## Tuning the lattice parameter b of ReMo (Cmm2) through the pressure

The question was at which pressure the lattice parameter b of ReMo (Cmm2) reached 4.400 Å, within 0.002 Å. We answered it with PBE calculations in VASP 6.6.1. The available settings were 0, 3, 6 and 9 GPa. No others could be used.

A first run at 0 GPa came out at 4.425 Å. The current value was too high. The next step followed from the fact that pressure usually shortens the lattice parameters. We chose 6 GPa. It gave 4.399 Å. That fell within the tolerance. No further run was needed.